One at a time, 12 crystals that contain gallium are calculated with SevenNet-l3i5 in SevenNet 0.13.0 until one has a Young's modulus of 57.2 GPa, within 6.0 GPa.

Values of volume per atom for the candidates come from earlier calculations and are given below.

```json
[
  {"candidate": "Y3GaCu4O8", "structure": "C2/m", "volume per atom (Å³)": 14.58},
  {"candidate": "Mg2GaIn3O8", "structure": "R-3m", "volume per atom (Å³)": 12.67},
  {"candidate": "GaRu", "structure": "CsCl type", "volume per atom (Å³)": 13.98},
  {"candidate": "GaInCdSe4", "structure": "I-4", "volume per atom (Å³)": 28.56},
  {"candidate": "AlGa3In2N6", "structure": "P31m", "volume per atom (Å³)": 12.85},
  {"candidate": "GaCuO2", "structure": "P3m1", "volume per atom (Å³)": 12.30},
  {"candidate": "Al2GaSb2As", "structure": "Cm", "volume per atom (Å³)": 28.00},
  {"candidate": "Al3GaO6", "structure": "R3", "volume per atom (Å³)": 9.06},
  {"candidate": "AlGaIn2Sb4", "structure": "R3m", "volume per atom (Å³)": 33.40},
  {"candidate": "GaInSb2", "structure": "P-4m2", "volume per atom (Å³)": 33.11},
  {"candidate": "Ga2Au", "structure": "antifluorite", "volume per atom (Å³)": 20.02},
  {"candidate": "GaAlAs2", "structure": "P-4m2", "volume per atom (Å³)": 23.80}
]
```

Earlier results suggest a rule for crystals that contain gallium. Those with a larger volume per atom mostly show a lower Young's modulus, and the next candidate is picked accordingly. AlGa3In2N6 is calculated first and gives 196.3 GPa. Since the value is too high, Al2GaSb2As is chosen for its larger volume per atom of 28.00 Å³. Its result is 54.4 GPa. This crystal is the one sought. The search is complete after two runs.